## Looking among crystals that contain sulfur for one with a given maximum zone-centre phonon frequency without LO shift

Among 11 crystals that contain sulfur, which one reaches a maximum zone-centre phonon frequency without LO shift of 275.40 cm⁻¹, within 10.00 cm⁻¹? Candidates are calculated one by one with PBE in VASP. For each candidate, the volume per atom is available from earlier calculations:

```
candidate            volume per atom (Å³)
CeSO (half-Heusler)                18.946
MgHg4S5 (R3m)                      26.184
Cd3Sn3Se5S (P3m1)                  32.931
Cd2SeS (R3m)                       27.910
SrZrAg2S4 (Cmm2)                   22.661
NaLaSO (P4/nmm)                    20.134
Nb2CS (Imm2)                       13.547
MgCd2Se2S (P-3m1)                  21.799
Eu2TeS (P4/mmm)                    30.121
Ge2TeS (Pm)                        26.237
Mg3Se2S (I-4m2)                    25.548
```

For crystals that contain sulfur, earlier results suggest that a larger volume per atom usually comes with a lower maximum zone-centre phonon frequency without LO shift, so the choice follows that trend.

1. A first run on Nb2CS yields 534.99 cm⁻¹.
2. Too high. Moving to a larger volume per atom, the next candidate is MgHg4S5 at 26.184 Å³, giving 337.87 cm⁻¹.
3. Drawing a straight line through the last two points, the target sits near a volume per atom of 30.189 Å³. The closest remaining candidate is Eu2TeS at 30.121 Å³, which gives 153.68 cm⁻¹.
4. A straight line through the last two results puts the target at a volume per atom of about 27.519 Å³. Of those left, Cd2SeS comes nearest (27.910 Å³), and it gives 275.53 cm⁻¹.

With that, the search is over, since this crystal meets the target within tolerance.